Screening crystals of space group Cm that contain nitrogen for a target band gap

We go through 11 crystals of space group Cm that contain nitrogen one at a time, computing the band gap with HSE06@PBE in GPAW, until one lands within 0.10 eV of 1.12 eV. The structures come from an earlier relaxation with PBEsol, a different method from the one used here.

Each candidate comes with a known mean atomic mass, as follows:

<table>
<tr><th>candidate</th><th>mean atomic mass (u)</th></tr>
<tr><td>Al7GaN8</td><td>23</td></tr>
<tr><td>Ga6P5N</td><td>49</td></tr>
<tr><td>Al3InN4</td><td>31</td></tr>
<tr><td>Y3Al3In2N8</td><td>43</td></tr>
<tr><td>AlGa9In2N12</td><td>44</td></tr>
<tr><td>Al3Ga3InN7</td><td>36</td></tr>
<tr><td>Y2AlGaN4</td><td>41</td></tr>
<tr><td>YAl4InN6</td><td>33</td></tr>
<tr><td>B4PN3</td><td>15</td></tr>
<tr><td>YAl3In2N6</td><td>40</td></tr>
<tr><td>Al3In2BN6</td><td>34</td></tr>
</table>

Earlier results for crystals of space group Cm that contain nitrogen show that those with a higher mean atomic mass mostly have a smaller band gap. This guides the choice of candidates.

Al7GaN8 goes first, with a band gap of 5.19 eV. Since the value is too high, we try Ga6P5N, which has a higher mean atomic mass (49 u). Result: 0.76 eV. Linear estimate: a mean atomic mass of about 47 u. Nearest remaining candidate: AlGa9In2N12 (44 u). Result: 2.75 eV. The search ends with no match after three runs. Judging by the results and the guiding rule, the wanted mean atomic mass lies between 44 u and 49 u, but the untried candidates offer nothing there. The best result remains 0.76 eV for Ga6P5N.